### Matching a required lattice parameter a within a set of crystals with the cubic Laves structure that contain boron

The objective was a lattice parameter a of 8.729 Å, within 0.100 Å, from one of 9 crystals with the cubic Laves structure that contain boron. Candidates were calculated one after another in VASP with PBE. Known values of the mean atomic mass for the candidates are tabulated below.

| candidate | mean atomic mass (u) |
|---|---|
| NaB2 | 14.87 |
| MgB2 | 15.31 |
| SrB2 | 36.41 |
| RhB2 | 41.51 |
| BBi2 | 142.92 |
| Pr2B | 97.54 |
| B2As | 32.18 |
| Cs2B | 92.21 |
| B2Te | 49.74 |

Earlier results for crystals with the cubic Laves structure that contain boron showed that those with a higher mean atomic mass mostly had a larger lattice parameter a. This trend was used to choose the next candidate. Run one was done for RhB2 and gave 5.893 Å. Too low. The next candidate, Pr2B, had a higher mean atomic mass (97.54 u) and gave 8.755 Å. The result met the target of 8.729 Å within the tolerance, so this was the crystal being sought.